Finding a crystal with a set lattice parameter a among crystals of space group I4/mmm that contain oxygen

Which of 9 crystals of space group I4/mmm that contain oxygen has a lattice parameter a of 4.2956 Å, within 0.0080 Å? The search answers this by calculating one candidate at a time with vdW-DF in SIESTA. The mean atomic mass is known for all candidates. The table lists it.

```
candidate  mean atomic mass (u)
Ba2TiO4                   55.22
Ba2PbO4                   77.98
Ba2HfO4                   73.88
Sr2AgO4                   49.59
ZrPb2O4                   81.37
Zr2N2O                    45.29
Ca2ZrO4                   33.63
Ba2SnO4                   65.34
Ba2ZrO4                   61.41
```

For crystals of space group I4/mmm that contain oxygen, earlier results link mean atomic mass and lattice parameter a. A higher value of one mostly comes with a higher value of the other. The choice of candidates follows this. The first candidate is Sr2AgO4. Its lattice parameter a comes out as 4.1780 Å. This result is too low. A crystal with a higher mean atomic mass is therefore next. This is Ba2SnO4, with a mean atomic mass of 65.34 u. It gives 4.2953 Å. This is within the tolerance. This crystal is the one sought.